This entry documents a search for the pressure at which Zr2Ni (I4/mcm) attains a lattice parameter c of 5.08 Å (tolerance 0.01 Å), using PBEsol in VASP 6.6.1. Calculations are available only at the following settings: 0, 2, 4 and 6 GPa.

At 2 GPa, the initial calculation yields 5.11 Å. As pressure usually shortens the lattice parameters, and the value obtained so far was too high, the search continued with 4 GPa. The result was 5.08 Å. The result is close enough to 5.08 Å, so no further runs are needed. The search took two runs.